### Locating a target formation energy for AlGa5Sb6 (C222) by varying the share of Sb replaced by As

Calculations with VASP 6.6.1, using r2SCAN, are employed to determine the share of Sb replaced by As at which the formation energy of AlGa5Sb6 (C222) equals −0.43 eV/atom to within 0.01 eV/atom. Calculations are, however, available only at 0, 33.3, 66.7, 83.3 and 100 %, so the answer must be drawn from these settings alone.

At 0 %, the calculation yields −0.23 eV/atom. At the extreme setting tried first, the value came out too high. This leaves only the settings on one side of it, and of these 33.3 % is the next to be tried, yielding −0.30 eV/atom. A straight line through the last two runs reaches the target at about 95 %. The nearest available setting is 100 %, which gives −0.49 eV/atom. On a linear estimate, the target should be met at approximately 79 %. The closest setting on offer is 83.3 %, and there the result is −0.43 eV/atom. The result lies within the tolerance, so no further runs are needed.

The table that follows sets out all of these runs in the sequence in which they were performed.

```
share replaced (%),formation energy (eV/atom)
0,-0.23
33.3,-0.30
100,-0.49
83.3,-0.43
```